Which of 11 crystals that contain zinc has a band gap of 2.42 eV, within 0.10 eV? To answer this, the candidates are calculated one at a time with r2SCAN in VASP. Before these calculations, the structures were relaxed with PBE.

The candidates and their known values of mean atomic mass are shown below.

| candidate | mean atomic mass (u) |
|---|---|
| ZnO (rock salt) | 40.7 |
| Zn2Cd3SnO6 (P3m1) | 56.9 |
| Zn2SiSnO6 (R3) | 37.4 |
| Mn2ZnTe3 (P-3m1) | 93.0 |
| ZnCO3 (R-3c) | 25.1 |
| ScZnGaO4 (R3m) | 34.9 |
| Zn3Pt3SnSb (Pmm2) | 127.7 |
| MgZn (WC type) | 44.8 |
| MnZn4S5 (P3m1) | 47.7 |
| ZnCdHgTe3 (Cm) | 126.9 |
| Zn3CdTe4 (Amm2) | 102.4 |

Among crystals that contain zinc, the mean atomic mass and the band gap mostly move in opposite directions. So a higher mean atomic mass points to a smaller band gap. This guides the next choice.

The search begins with Mn2ZnTe3, which gives 0.00 eV. The value is too low. So the search moves to a lower mean atomic mass. The next candidate is ZnCO3 (25.1 u), which gives 4.20 eV. A linear estimate from the last two results places the target near a mean atomic mass of 53.9 u. The closest remaining candidate is Zn2Cd3SnO6 (56.9 u). It gives 0.00 eV. On a straight line through the last two points, the target lies at a mean atomic mass of about 38.6 u. Zn2SiSnO6, with 37.4 u, is nearest among those left. Its result is 2.43 eV. This is the crystal that was looked for. The search ends here.